We are looking among 11 crystals that contain lead for one with a volume per atom of 14.3 Å³, give or take 0.9 Å³. Candidates are calculated one by one with PBE in VASP.

The mean atomic mass of each candidate is already known and is listed below.

| candidate | mean atomic mass (u) |
|---|---|
| Mo6PbS8 (R-3) | 69.29 |
| Hg5PbSe6 (P3m1) | 140.33 |
| ScPb2AsO6 (Fm-3m) | 63.03 |
| CaGePb (half-Heusler) | 106.64 |
| GeSn2Pb (R3m) | 129.31 |
| RuPbO3 (cubic perovskite) | 71.25 |
| Pt5SnPb (P4/mmm) | 185.90 |
| Y3Mn8Pb4 (P6_3mc) | 102.33 |
| Mg5PbTe5Se (P3m1) | 87.14 |
| GePb6C5 (P31m) | 114.66 |
| Sn2Pb3SeS4 (R3m) | 106.62 |

The choice is guided by earlier results for crystals that contain lead, where a higher mean atomic mass usually came with a larger volume per atom.

For the first candidate, Sn2Pb3SeS4, the volume per atom is 26.8 Å³. The result is above target, so a lower mean atomic mass is called for. ScPb2AsO6 has 63.03 u and comes out at 12.6 Å³. Linear estimate from the last two results: a mean atomic mass of about 68.25 u. Among the candidates left, Mo6PbS8 is closest (69.29 u) and gives 19.2 Å³. No hit this time. With a target of 14.3 Å³ and the rule we searched by, the mean atomic mass we need lies between 63.03 u and 69.29 u, and none of the untried candidates falls inside it. This is after three runs. The closest value on record is ScPb2AsO6's, 12.6 Å³.